From a set of 11 crystals of space group R3 that contain oxygen, a crystal with a formation energy of -1.76 eV/atom is sought, with a tolerance of 0.05 eV/atom. The formation energy is computed for one candidate at a time using PBE in SIESTA. Each candidate is listed below together with its mean atomic mass, which is already known.

```
candidate,mean atomic mass (u)
TiFe2BiO6,46
YGa3O6,39
Ti2CrNiO6,30
YAl3O6,27
MgHf2ZnO6,54
YV3O6,34
LaYAlGaO6,42
LaGaBi2O6,72
YIn3O6,53
ScAlIn2O6,40
ScTiBi2O6,61
```

The selection of candidates is guided by earlier results for crystals of space group R3 that contain oxygen, in which a higher mean atomic mass mostly goes with a higher formation energy.

1. The first calculation is carried out for Ti2CrNiO6 and yields a formation energy of -2.43 eV/atom.
2. The value lies below the target. The search therefore moves to TiFe2BiO6, whose mean atomic mass of 46 u is higher, and obtains -1.74 eV/atom.

The value agrees with the target of -1.76 eV/atom within the tolerance, so this crystal is the one being looked for.